To find which of 12 crystals of space group I4_1md reaches an elastic constant C11 of 423 GPa within 10 GPa, we ran MACE-MPA-0 calculations in MACE, one candidate at a time. Values of volume per atom for all candidates were available from earlier calculations:

| candidate | volume per atom (Å³) |
|---|---|
| VMoB2 | 9.7 |
| MoAs | 15.9 |
| TiRuO4 | 10.8 |
| MnMoB2 | 9.4 |
| NbS | 15.5 |
| TaAs | 17.5 |
| NbSiO4 | 10.2 |
| ReMoB2 | 10.2 |
| TiMoN | 12.2 |
| WMoB2 | 10.5 |
| WAs | 16.0 |
| NbAs | 17.5 |

Among crystals of space group I4_1md, a larger volume per atom had mostly gone with a lower elastic constant C11 in earlier results, and we chose candidates accordingly. For WAs, the first candidate, the result was 350 GPa. This was too low, so a crystal with a smaller volume per atom came next: NbS, whose volume per atom is 15.5 Å³. It gave 423 GPa. The result was within the tolerance, and the search ended with this crystal.